**The shear strain between [001] and [110] that brings BaSrTi2O6 (Fm-3m) to a chosen minimum direct gap**

The minimum direct gap of BaSrTi2O6 (Fm-3m) should come to 2.88 eV, within 0.01 eV. The question is which shear strain between [001] and [110] achieves this, and HSE03 calculations in VASP settle it. These calculations start from structures relaxed with PBE. Runs were possible at a fixed set of values, namely 0, +1.12, +2.25 and +3.38 %.

We start at 0 %. The result is 2.90 eV.

The first result, from an end of the range, was too high. All remaining settings lie on one side of it. The next choice is +1.12 %. That run returns 2.87 eV.

It lies within the tolerance of the target. No further run is needed.